In this section I look for the biaxial strain in the (001) plane that brings the mean nearest-neighbour distance of IrTe2 (C2/m) to 2.620 Å, within 0.002 Å, with calculations done in VASP at the PBEsol level. Only the settings -1, 0, +1 and +2 % were available for the runs.

The first run, at 0 %, gives 2.625 Å.

It is known that stretching a crystal usually moves its atoms apart. As the current value was too high, this pointed towards -1 %, and that run returned 2.614 Å.

Neither -1 % nor 0 % meets the tolerance, although the target of 2.620 Å lies between their results and the two settings are neighbours. The closest result is 2.625 Å, from 0 %. Drawing a straight line between both results gives about -0.5 % for the target.